**Finding the biaxial strain in the (100) plane at which Ga3InAs4 (Cm) reaches a target density**

At which biaxial strain in the (100) plane does the density of Ga3InAs4 (Cm) come to 5.087 g/cm³, within 0.010 g/cm³? This was determined from PBE+D3(BJ) calculations in SIESTA. Within this study, runs can be made at -0.8, 0, +0.8 and +1.6 % and at no other setting.

Our initial setting of +0.8 % gives 5.154 g/cm³. At this stage the result was too high. It is known that stretching a crystal usually lowers its density, so +1.6 % was chosen next, giving 5.090 g/cm³. No further settings were tried, as this value falls within the tolerance. The search thus required two runs.